Calculations with PBEsol, performed in GPAW, are used to locate the pressure at which Ge (Ia-3) has a lattice parameter a of 6.828 Å, within 0.006 Å. Within this study, a crystal can be computed at 0, 1, 2, 3 and 4 GPa only.

The first run, at 2 GPa, gives 6.883 Å. It is well established that pressure usually shortens the lattice parameters. As the current result was too high, the setting 3 GPa was the sensible next choice, and it returned 6.853 Å. A straight line through the previous two results meets the target at approximately 3.8 GPa. Running at the nearest available setting, 4 GPa, gives 6.826 Å. This meets the target within the tolerance, and three runs were needed in all.

Taken together, the runs described above are set out in the table that follows, in chronological order.

| pressure (GPa) | a (Å) |
|---|---|
| 2 | 6.883 |
| 3 | 6.853 |
| 4 | 6.826 |